The question is at which thickness of a film with (11-20) faces the surface energy of AuPt (WC type) reaches 1.66 J/m², within 0.01 J/m². Calculations with PBEsol in Quantum ESPRESSO answer it. The available runs are limited to 4.2, 6.9, 9.7 and 12.5 Å.

The first run, at 9.7 Å, gives 1.68 J/m². This is too high. One run does not show which way to go. So a second run is made at 12.5 Å. It gives 1.66 J/m². This is within the tolerance. The search ends here.